Here the question is which of 10 crystals of space group R3m reaches a c-axis lattice thermal conductivity at 300 K of 42.51 W/(m K) within 1.00 W/(m K), answered by calculating one candidate at a time with PET-MAD-S 1.6 in UPET 0.3.1.

The mean atomic mass is already known for every candidate and is listed below.

| candidate | mean atomic mass (u) |
|---|---|
| Ge5Sn3 | 90 |
| ScInN2 | 47 |
| ScAlN2 | 25 |
| In5As3P2 | 86 |
| Ga7Sb2As4P | 76 |
| In7Sb2As4P | 98 |
| In5Sb3P2 | 100 |
| GaAlP2 | 40 |
| GaIn6P7 | 70 |
| Al7Sb2As4P | 55 |

The choice of candidates was guided by earlier results for crystals of space group R3m, in which those with a higher mean atomic mass mostly show a lower c-axis lattice thermal conductivity at 300 K.

First in line is Ga7Sb2As4P, yielding 12.71 W/(m K). Since the value is below the target, the next choice is ScAlN2, whose mean atomic mass is lower at 25 u. The result is 51.84 W/(m K). A linear estimate from the last two results places the target near a mean atomic mass of 37 u, so GaAlP2, at 40 u the closest among those left, is calculated next. It yields 42.97 W/(m K). Hence this crystal is the one being looked for, and no further candidates need to be examined.